Calculations with WC in SIESTA are used to determine the pressure at which the density of GaP (wurtzite) equals 4.148 g/cm³, within 0.005 g/cm³. Calculations can be carried out at the following settings only: 0, 0.5, 1, 1.5 and 2 GPa.

A starting value of 4.077 g/cm³ is obtained at 0 GPa. It is known that pressure raises the density. With the current value too low, the setting is therefore moved to 0.5 GPa, and 4.101 g/cm³ is obtained.

Drawing a straight line through the two most recent results places the target at about 1.48 GPa. The calculation is carried out at 1.5 GPa, the setting closest to this, giving 4.149 g/cm³. The target of 4.148 g/cm³ is thus met within the tolerance, and the search is complete after three runs.

All runs described above are listed below in the order in which they were carried out.

```
pressure (GPa)  density (g/cm³)
0                         4.077
0.5                       4.101
1.5                       4.149
```